# A target effective hole mass among crystals of three elements

We search among 11 crystals of three elements for one with an effective hole mass of 1.02 mₑ within 0.04 mₑ, computing one candidate at a time with vdW-DF-cx in SIESTA. A relaxation with r2SCAN precedes these calculations and fixes the structures. We take the band gap of each candidate from earlier calculations and collect it in the table below.

\begin{tabular}{lr}
\hline
candidate & band gap (eV) \\
\hline
Cu7AgO4 (C2/m) & 0.473 \\
GaInP2 (P3m1) & 0.653 \\
Al3SbAs2 (P3m1) & 0.630 \\
Cd5HgTe6 (P31m) & 0.467 \\
V2ZnO6 (C2/m) & 2.251 \\
ZnSnO3 (R32) & 1.224 \\
Al5AsP4 (Imm2) & 1.372 \\
LiSbS3 (R3c) & 0.508 \\
TlCu7O4 (C2/m) & 0.667 \\
YAlO3 (Imma) & 4.319 \\
NaCu7O4 (C2/m) & 0.845 \\
\hline
\end{tabular}

Among crystals of three elements, a larger band gap mostly goes with a larger effective hole mass, according to earlier results. We use this to pick the next candidate.

For LiSbS3, the first candidate, we obtain an effective hole mass of 0.78 mₑ. This is too low, so we take a crystal with a larger band gap next: ZnSnO3, whose band gap is 1.224 eV. It gives 1.65 mₑ. A straight line through the two latest results points to a band gap near 0.706 eV. Of the candidates left, TlCu7O4 (0.667 eV) fits best. It gives 0.45 mₑ. The last two results define a line that meets the target at a band gap of roughly 0.932 eV. We choose NaCu7O4, with 0.845 eV, and get 1.04 mₑ. That is within the tolerance, so the search has found its crystal.